## Tuning the volume per atom of W5Mo2N7 (P-6m2) through the pressure

At which pressure does the volume per atom of W5Mo2N7 (P-6m2) come to 10.016 Å³, within 0.007 Å³? This question is answered here with PBEsol calculations in VASP. Only the settings 0, 2, 4 and 6 GPa were available for the runs.

The first run, at 0 GPa, gives 10.067 Å³. It is known that pressure lowers the volume per atom. As the current value was too high, this pointed towards 2 GPa, and that run returned 10.016 Å³. That is within the tolerance, so this run concluded the search.